### Mean nearest-neighbour distance as a criterion for choosing among crystals of space group Cm that contain tellurium

Among 12 crystals of space group Cm that contain tellurium, one is sought whose mean nearest-neighbour distance equals 2.539 Å to within 0.020 Å. Candidates are calculated in turn with r2SCAN+D3(BJ), using the unnamed code.

As a guide, the table below gives the mean atomic mass, which is known for every candidate:

\begin{tabular}{lr}
\hline
candidate & mean atomic mass (u) \\
\hline
ZrHf3Te5Se3 & 125 \\
Sb4Te3Se2S & 106 \\
Sb6Te4Se4S & 106 \\
As3PTe6 & 102 \\
Ga3In3Te4Se2 & 102 \\
HgCdTe2 & 142 \\
Al3GaGeSb2Te & 74 \\
Bi2TeSe2 & 141 \\
Pt3Te4Se2 & 139 \\
Sc2Bi2Te3Se3 & 113 \\
BiSbTe3 & 143 \\
Al2GaTl3TeSe5 & 105 \\
\hline
\end{tabular}

For crystals of space group Cm that contain tellurium, previous results indicate that the mean nearest-neighbour distance is mostly larger where the mean atomic mass is higher. The choice of the next candidate is based on this trend.

The search begins with Bi2TeSe2. Its mean nearest-neighbour distance is calculated to be 2.926 Å. The value lies above the target. The search therefore turns to As3PTe6, whose mean atomic mass of 102 u is lower, and obtains 2.713 Å. Being too high, this result points to a crystal with a lower mean atomic mass. The choice falls on Al3GaGeSb2Te (74 u), which yields 2.529 Å. This crystal is the one sought, and the search concludes after three runs.